**A screen of crystals that contain molybdenum for a chosen minimum direct gap**

Among 12 crystals that contain molybdenum, we look for a minimum direct gap of 0.88 eV. A deviation of up to 0.03 eV is accepted. Candidates are calculated one by one with rVV10, using the unnamed plane-wave code. Each candidate's formation energy has been calculated before. The values are listed below.

| candidate | formation energy (eV/atom) |
|---|---|
| WMoTe4 (C2/m) | -0.08 |
| WMo3S8 (Imm2) | -0.95 |
| MoTe4Br (P-1) | -0.26 |
| Mo2TeS3 (P3m1) | -0.72 |
| WMoTe4 (P-3m1) | -0.08 |
| Mo2TeSeS2 (P3m1) | -0.63 |
| WMo3Te8 (Pmm2) | -0.13 |
| WMoSe3S (P3m1) | -0.61 |
| WMoSeS3 (Pm) | -0.84 |
| W3MoSe8 (P-6m2) | -0.49 |
| WMoSe4 (P-6m2) | -0.53 |
| ZnMoO4 (C2/c) | -1.94 |

In crystals that contain molybdenum, formation energy and minimum direct gap mostly move in opposite directions: a higher formation energy goes with a smaller minimum direct gap. Earlier results show this, and we use it here.

For WMoSe4, the first candidate, the minimum direct gap is 1.18 eV. Too high. We move to a higher formation energy and pick MoTe4Br, whose formation energy is -0.26 eV/atom. This gives 0.71 eV. From a straight line through the two most recent points, a formation energy of about -0.36 eV/atom is expected to meet the target. Among those left, W3MoSe8 (-0.49 eV/atom) is nearest, and its result is 1.14 eV. The search ends here without a match. The results so far and the search rule place the wanted formation energy between -0.49 eV/atom and -0.26 eV/atom. No untried candidate falls in that range. The closest result is that of MoTe4Br, at 0.71 eV.